**Choosing the strain along [11-20] under uniaxial stress that gives AlMo4C3 (P6_3/mmc) a wanted transverse strain**

The question is at which strain along [11-20] under uniaxial stress the transverse strain of AlMo4C3 (P6_3/mmc) reaches -0.49 %, within 0.09 %. Calculations with PET-OMAD-S in UPET 0.3.1 answer it. Calculations are available only at -3, -1.5, +1.5 and +3 %.

At -1.5 %, the first run gives 0.48 %.

At this point the value is too high. The relevant fact is that a crystal that is stretched in one direction usually shrinks across it. This points to +3 % as the next setting. The run gives -0.92 %.

A straight line through the two latest runs suggests about +1.6 %. The run is made at +1.5 %, the closest available setting. It gives -0.45 %.

The result lies within the tolerance. The search took three runs in total.